The question was at which biaxial strain in its plane the ionisation energy of SnSe2 (single layer) reaches 6.232 eV, within 0.020 eV. I answered it with PBE calculations in CP2K. Runs are possible at -1.5, 0, +1.5 and +3 % and at no setting in between.

Starting at 0 %, the calculation gave 6.117 eV. The value was below the target, so I added a run at +3 % to see the direction. That gave 6.345 eV.

A straight line through the last two runs reaches the target at about +1.5 %. The nearest setting available is +1.5 %, which gave 6.242 eV. With that, the target of 6.232 eV is met within the tolerance, and the search is done.